# Setting the volume per atom of Si7Ge4SnC4 (P3m1) by adjustment of the biaxial strain in the (0001) plane

To find the biaxial strain in the (0001) plane that brings the volume per atom of Si7Ge4SnC4 (P3m1) to 16.35 Å³ within 0.04 Å³, a series of PET-OMat-S calculations was run in UPET 0.3.1. Calculations are, however, available only at -1.6, -0.8, 0, +0.8 and +1.6 %, so the answer must be drawn from these settings alone.

We begin at -0.8 %, which gives 16.18 Å³.

It is known that stretching a crystal usually gives it more volume. As the result obtained so far is too low, the search moves accordingly to +0.8 %, where the value is 16.56 Å³.

A linear estimate from the last two points places the target near -0.08 %, so the next run is at 0 %, the closest setting available. It gives 16.36 Å³.

With the target met to within the tolerance, nothing further is required.